Among 11 crystals of space group P2/c, we look for a formation energy of −0.91 eV/atom, give or take 0.05 eV/atom. The candidates are calculated one after another using r2SCAN+D3(BJ) in VASP 6.6.1.

The table below lists the mean nearest-neighbour distance for every candidate, taken from earlier calculations.

| candidate | mean nearest-neighbour distance (Å) |
|---|---|
| Hg2SO4 | 1.6879 |
| HfBr4 | 2.5244 |
| Hg2TeO4 | 1.9611 |
| Zn2SO4 | 1.6477 |
| ZrBr4 | 2.5497 |
| Cu2SO4 | 1.6145 |
| HfCl4 | 2.3675 |
| SnCl4 | 2.3960 |
| Cd2SO4 | 1.7146 |
| ZrI4 | 2.7808 |
| ZrCl4 | 2.3928 |

Earlier results give us a hint for crystals of space group P2/c. Those whose mean nearest-neighbour distance is larger mostly have a formation energy that is lower, so we pick candidates with that in mind. We start with ZrCl4, whose formation energy comes out as −2.14 eV/atom. The value falls short, so we look for a smaller mean nearest-neighbour distance. Cu2SO4 has 1.6145 Å and gives −0.91 eV/atom. This crystal is the one we were looking for, and the search stops here.